# Which strain along [100] under uniaxial stress gives OsSbS (P2_1/c) the wanted volume per atom

At which strain along [100] under uniaxial stress does OsSbS (P2_1/c) have a volume per atom of 19.273 Å³, within 0.010 Å³? The calculations below, done with SevenNet-l3i5 in SevenNet, answer this. We can only run the calculations at 0, +1.5, +3 and +4.5 %.

The first setting is 0 %. The result is 19.007 Å³. The value so far is too low. Since stretching a crystal usually gives it more volume, the next run was +1.5 %, which gave 19.098 Å³. A straight line through the last two runs reaches the target at about +4.4 %. The nearest available setting is +4.5 %, which gives 19.270 Å³. That is close enough to 19.273 Å³, so no further runs are needed.